**Share of Si replaced by Sn needed for a given density in Si (diamond)**

We search for the share of Si replaced by Sn that brings the density of Si (diamond) to 5.153 g/cm³. The tolerance is 0.100 g/cm³. All runs use r2SCAN in the unnamed plane-wave code. The runs are limited to 0, 37.5, 62.5, 75 and 100 %.

First run: at 62.5 %, the value is 4.832 g/cm³. This lies below the target. A second run at 75 % should show which way to go. It yields 5.130 g/cm³. The tolerance is met, so the search ends. It took two runs in total.